Question: at which pressure does the lattice parameter c of Ba2SrO3 (Cmcm) reach 6.3798 Å, within 0.0060 Å? The answer is obtained from r2SCAN calculations in the unnamed plane-wave code. Calculations are available only at 0, 1.5, 3, 4.5 and 6 GPa.

The search begins at 0 GPa with a result of 6.4644 Å. It is known that pressure usually shortens the lattice parameters. As the value so far is too high, the search continued with 1.5 GPa. The result was 6.4300 Å.

The straight line through the previous two results meets the target at roughly 3.7 GPa, so the next run is at 3 GPa, the closest setting available. It gives 6.3984 Å. A straight line through the last two runs reaches the target at about 3.9 GPa. The nearest available setting is 4.5 GPa, which gives 6.3686 Å. No setting meets the tolerance. The neighbouring settings 3 GPa and 4.5 GPa bracket the target 6.3798 Å, but neither result is close enough. The closest is 4.5 GPa, with 6.3686 Å. Linear interpolation between the two results reaches the target at about 3.9 GPa.